# Finding the biaxial strain in the (0001) plane at which HfMo3N4 (P-3m1) reaches a target volume per atom

Target: a volume per atom of 10.275 Å³ ± 0.030 Å³ for HfMo3N4 (P-3m1). Runs with PBE in VASP vary the biaxial strain in the (0001) plane until the target is met. Runs are possible only at -4.5, -3, -1.5 and 0 %.

The first try uses 0 % and yields 10.517 Å³.

The current result is too high. It is known that stretching a crystal usually gives it more volume. This points to -3 %, which gives 10.062 Å³.

The last two runs, joined by a straight line, point to about -1.6 %. The next run, at -1.5 %, the nearest available setting, gives 10.286 Å³.

The run at -1.5 % gives 10.286 Å³, close enough to 10.275 Å³. That ends the search after three runs.